For SiGeO4 (Cmmm), which biaxial strain in the (001) plane gives a volume per atom of 8.866 Å³, to within 0.020 Å³? Calculations with PBEsol, run in VASP 6.6.1, will tell us. Calculations are possible at 0, +1, +2 and +3 %, but not at any setting in between.

We start at 0 %, which gives 8.623 Å³. At this stage the value is too low. We know that stretching a crystal usually gives it more volume, so we move to +1 % and obtain 8.748 Å³. A linear estimate from the last two runs puts the target at about +1.9 %. The nearest setting we can use is +2 %, giving 8.876 Å³. This is within the tolerance, so the search stops here.